Screening crystals of space group Cc that contain oxygen by maximum zone-centre phonon frequency without LO shift

The task is to find which of 10 crystals of space group Cc that contain oxygen comes to a maximum zone-centre phonon frequency without LO shift of 598 cm⁻¹, allowing 10 cm⁻¹. The candidates are calculated with MACE-MPA-0 in MACE 0.3.16, one at a time.

From previous calculations, the mean nearest-neighbour distance is known for all of the candidates. These values are collected in the table.

```
candidate  mean nearest-neighbour distance (Å)
SiGeN2O                                  1.707
Na4PbO3                                  2.245
ZrSiN2O                                  1.738
Mg2SiGeO6                                1.763
HfSiN2O                                  1.732
SiSnN2O                                  1.750
YAlO3                                    1.839
TiSiN2O                                  1.719
ZrTiN2O                                  1.973
NbSbO5                                   1.936
```

Among crystals of space group Cc that contain oxygen, the maximum zone-centre phonon frequency without LO shift has mostly been found to decrease as the mean nearest-neighbour distance becomes larger in earlier results, so this helped decide which candidate to try next. For the first candidate, HfSiN2O, the calculated maximum zone-centre phonon frequency without LO shift is 921 cm⁻¹. Since the result is above the target, a crystal with a larger mean nearest-neighbour distance is chosen next. This is ZrTiN2O, whose mean nearest-neighbour distance is 1.973 Å, and it gives 737 cm⁻¹. The result lies above the target, so Na4PbO3 is tried next, as its mean nearest-neighbour distance is larger (2.245 Å). It gives 504 cm⁻¹. At this point the search has to end. The results so far, read together with the rule we followed, point to a mean nearest-neighbour distance somewhere between 1.973 Å and 2.245 Å, but there is no candidate left to try in that interval. Of the three runs, the one for Na4PbO3 came nearest, giving 504 cm⁻¹.